From a set of 9 crystals that contain tantalum, a crystal with a maximum zone-centre phonon frequency without LO shift of 281 cm⁻¹, allowing a deviation of 20 cm⁻¹, is to be found. Each candidate is calculated individually in UPET 0.3.1 at the PET-MAD-S 1.6 level. The following table lists the bulk modulus of every candidate, as known from earlier calculations.

| candidate | structure | bulk modulus (GPa) |
|---|---|---|
| Ta5Nb | P2/m | 130.38 |
| TaWMoN3 | P3m1 | 286.04 |
| Ta3NbC4 | I4/mmm | 251.96 |
| TaNbW2As8 | Cm | 120.76 |
| Ta3NbC2 | C2/m | 241.29 |
| TaNb2P3 | Cm | 172.83 |
| Ta2I | C2/m | 112.28 |
| TaVAl6 | P4/mmm | 129.88 |
| TaMoN2 | P-6m2 | 251.93 |

In earlier results for crystals that contain tantalum, the maximum zone-centre phonon frequency without LO shift is mostly higher when the bulk modulus is higher. The selection of candidates is based on this.

The calculation of TaNb2P3 is carried out first and gives 377 cm⁻¹. A lower bulk modulus is sought in the next candidate because the last result lies above the target. This leads to TaVAl6, with 129.88 GPa, which gives 384 cm⁻¹. Contrary to expectation, TaVAl6 gives a value further from the target. This indicates that the bulk modulus is not all that counts, and further candidates are considered. A lower bulk modulus is sought in the next candidate because the last result lies above the target. This leads to Ta2I, with 112.28 GPa, which gives 212 cm⁻¹. Drawing a straight line through the last two points, the target should sit near a bulk modulus of 119.34 GPa. TaNbW2As8 is nearest among those left, with 120.76 GPa, and comes out at 272 cm⁻¹. With this result inside the tolerance, the crystal is identified as the one sought, after four runs.